In this exercise we ask at which strain along [001] under uniaxial stress the minimum direct gap of Ba2ZrTiO6 (P4/mmm) reaches 2.19 eV, within 0.01 eV. We answer the question with AM05 calculations in VASP 6.6.1. The structures entering these calculations come from an earlier relaxation with PBE. Keep in mind that runs are available only at -1.6, -0.8, 0, +0.8 and +1.6 %, so the answer has to be one of these values.

The first calculation, at 0 %, yields 2.25 eV. This is too high, and from a single run we cannot tell which way to go, so we make a second run at −0.8 %. It gives 2.28 eV. If we draw a straight line through the two most recent results, it meets the target near +1.60 %. We therefore run at +1.6 %, the closest setting we can use, and get 2.19 eV. That is close enough to the target of 2.19 eV, and the search stops after three runs.